Finding a crystal with a chosen surface energy among films that contain gallium

Among 11 films that contain gallium, we are looking for one whose surface energy is 0.46 J/m², to within 0.02 J/m². Each candidate is calculated in turn with SevenNet-l3i5 in SevenNet. For each candidate, the mean nearest-neighbour distance is already known from earlier calculations. The values are collected in the following table.

```
candidate          crystal structure    film  mean nearest-neighbour distance (Å)
GaMo4Se8(001)                  F-43m   5.1 Å                               2.4878
Al2Ga3As4P(11-20)                R3m   8.1 Å                               2.4258
GaP(110)                 zinc blende   7.7 Å                               2.3421
GaAlSb2(11-20)                   R3m   8.8 Å                               2.6561
GaAs(10-10)                 wurtzite  10.4 Å                               2.4426
LiGaTe2(11-20)                   R3m  11.0 Å                               2.5995
Ga2In2SbAs3(010)                  Cm   8.4 Å                               2.5558
GaIn4As4P(11-20)                 R3m   6.3 Å                               2.5765
Ga2O3(001)                      C2/m  16.9 Å                               1.8721
AlGa2SbAs2(100)                I-4m2   8.2 Å                               2.4981
Na2GaCoO4(010)                  C2/m   7.3 Å                               2.0128
```

Earlier results show that, for films that contain gallium, the surface energy is mostly lower where the mean nearest-neighbour distance is larger. This is the rule we use to pick candidates.

1. Starting with GaAlSb2(11-20), we find a surface energy of 0.43 J/m².
2. We are too low, which points to a crystal with a smaller mean nearest-neighbour distance. With 2.5995 Å, LiGaTe2(11-20) fits, and it gives 0.14 J/m².
3. LiGaTe2(11-20) did not behave as the rule of thumb suggested: its result moved away from the target. So the mean nearest-neighbour distance is not the whole story, and we keep searching. We are too low, which points to a crystal with a smaller mean nearest-neighbour distance. With 2.3421 Å, GaP(110) fits, and it gives 0.69 J/m².
4. Joining the last two results with a straight line points to a mean nearest-neighbour distance of about 2.4497 Å. Among the remaining crystals, GaAs(10-10) is closest with 2.4426 Å. It yields 0.47 J/m².

This is the crystal that meets the target, found after four runs.